Pressure required for a target mean nearest-neighbour distance in Li2AuSn (F-43m)

To find at which pressure the mean nearest-neighbour distance of Li2AuSn (F-43m) comes to 2.725 Å, within 0.003 Å, we ran calculations with PBEsol in GPAW. Runs are possible at 0, 1.5, 3, 4.5 and 6 GPa and at no other setting.

We start at 0 GPa, which gives 2.793 Å.

So far the result is too high. It is known that pressure usually brings the atoms closer together, and this points to 1.5 GPa as the next setting. That run gives 2.774 Å.

A linear estimate from the last two runs puts the target at about 5.4 GPa. We run the nearest available setting, 6 GPa, and get 2.724 Å.

This meets the tolerance, and no further runs are needed.